Calculations with PET-MAD-S 1.6 in UPET are used to locate the strain along [001] under uniaxial stress at which WMoAs2P2 (Cm) has a mean nearest-neighbour distance of 2.3712 Å, within 0.0009 Å. Calculations are available only at -1, 0, +1 and +2 %.

The first run, at 0 %, gives 2.3651 Å. It is known that stretching a crystal usually moves its atoms apart. Given a result that is too low, the search continued with +2 %, which gave 2.3766 Å. A straight line through the last two runs reaches the target at about +1.1 %. The nearest available setting is +1 %, which gives 2.3706 Å. The value falls within the tolerance, which ends the search after three runs.

For reference, the runs described above are listed below in the sequence in which they were made.

\begin{tabular}{lr}
\hline
strain (\%) & mean nearest-neighbour distance (Å) \\
\hline
0 & 2.3651 \\
2 & 2.3766 \\
1 & 2.3706 \\
\hline
\end{tabular}